**Screening films that contain tellurium for a given value of ionisation energy**

The ionisation energy of 8 films that contain tellurium is calculated one by one with rev-vdW-DF2 in CP2K until one comes within 0.03 eV of 4.99 eV. All structures used here had first been relaxed with PBEsol.

Values of the band gap for all candidates come from earlier calculations and are shown here.

| candidate | crystal structure | film | band gap (eV) |
|---|---|---|---|
| CdHgTeSe(11-20) | R3m | 4.5 Å | 1.43 |
| Cu2GeTe3(100) | Imm2 | 4.3 Å | 0.47 |
| LiBiTeSe(100) | Pmn2_1 | 4.4 Å | 1.25 |
| Cd5TeSe2S2(100) | Imm2 | 4.3 Å | 2.00 |
| GeSnSb2Te3Se2(010) | Cm | 5.9 Å | 0.76 |
| GeSnTe2(010) | Cm | 8.6 Å | 0.52 |
| BaAl2Te4(100) | I422 | 4.2 Å | 1.96 |
| Ge4SnTe5(010) | Cm | 8.4 Å | 0.56 |

For films that contain tellurium, earlier results indicate that the band gap and the ionisation energy tend to rise together: a larger band gap mostly means a higher ionisation energy. The choice of candidates follows this.

Starting with Cu2GeTe3(100), the calculation gives 4.56 eV. The result is too low. Turning to a larger band gap, the next candidate is LiBiTeSe(100) (1.25 eV), which gives 5.00 eV. The search ends here, as this crystal is the one that was looked for.